This search looks for the strain along [100] under uniaxial stress that brings the Fermi velocity of WMo3 (P2/m) to 7.057 ×10⁵ m/s, to within 0.020 ×10⁵ m/s, using PBE in CP2K 2026.2. Because runs can only be performed at 0, +1.5, +3 and +4.5 %, the question comes down to choosing among these settings.

To begin with, a run at 0 % gives 7.107 ×10⁵ m/s. The search began at the edge of the range, where the result turned out too high. That narrowed the options to settings on one side only, and the following run, with +1.5 %, gives 7.057 ×10⁵ m/s. The result sits close enough to the target to count as a hit, and the search finishes after two runs.